Here the task is to tune the pressure until the birefringence of NaScO2 (I4_1/amd) is 0.0106, within 0.0005. The runs are done with PBEsol in Quantum ESPRESSO. The settings you can choose from are 0, 1.5, 3, 4.5 and 6 GPa, and nothing in between can be run.

Our first run is at 0 GPa. The result is 0.0151.
Our first run sat at the end of the range of settings, and its value came out too high. Only settings on one side remain, so we try 1.5 GPa next, which gives 0.0127.
From a straight line through the last two points, the target should lie near 2.8 GPa. The closest setting we can use is 3 GPa, and there the result is 0.0105.
We are within the tolerance now, so the search stops here after three runs.